We look for the share of Sn replaced by Hf that brings the effective hole mass of SnO2 (rutile) to 1.879 mₑ, allowing a tolerance of 0.020 mₑ. The calculations use PBEsol in VASP. Since calculations could be done at 0, 25, 50, 75 and 100 % only, the question must be answered among these values.

At 100 %, the starting point, the result is 1.941 mₑ. The first run used a setting at the end of the available range, and its result was too high. Only settings on one side therefore remain, and the next to try is 50 %, which gives 1.729 mₑ. A straight line through the last two runs reaches the target at about 85 %. The nearest available setting is 75 %, which gives 1.830 mₑ. The target of 1.879 mₑ lies between the results for 75 % and 100 %, which are neighbouring settings, but neither result is within the tolerance. The closer of the two is 75 %, at 1.830 mₑ. A straight line between them would reach the target at about 86 %.